The density of Mg4Zn3O7 (R-3m) should come to 5.28 g/cm³, within 0.01 g/cm³. The question is which biaxial strain in the (0001) plane achieves this. Runs with PBEsol in VASP are used to find out. The search is limited to -3, -2, -1 and 0 %. Runs cannot be made at any other setting.

The search starts at 0 %. The result is 5.05 g/cm³. So far the result is too low. Since stretching a crystal usually lowers its density, the search moves to -2 %. That run gives 5.20 g/cm³. The last two runs suggest, on a straight line, a setting of about -3.1 %. The nearest available one is -3 %. At -3 %, the value is 5.28 g/cm³. This is within the tolerance. The search ends.